## The mean nearest-neighbour distance of HfTa3NbC5 (I4mm) as a function of biaxial strain in the (100) plane

The question here: at what biaxial strain in the (100) plane does the mean nearest-neighbour distance of HfTa3NbC5 (I4mm) reach 2.1912 Å, within 0.0030 Å? We answer it with PBEsol calculations in VASP 6.6.1. In this set of calculations, runs are possible at -1.5, -0.75, 0, +0.75 and +1.5 % and nowhere in between.

The first run, at 0 %, gives 2.2191 Å.

We are too high at the moment. Recall that stretching a crystal usually moves its atoms apart. Following that, we try -0.75 % next, which gives 2.2046 Å.

Drawing a straight line through the last two results, we expect the target at about -1.44 %. At -1.5 %, the nearest setting we can use, the result is 2.1900 Å.

This is within the tolerance, and no further runs are needed.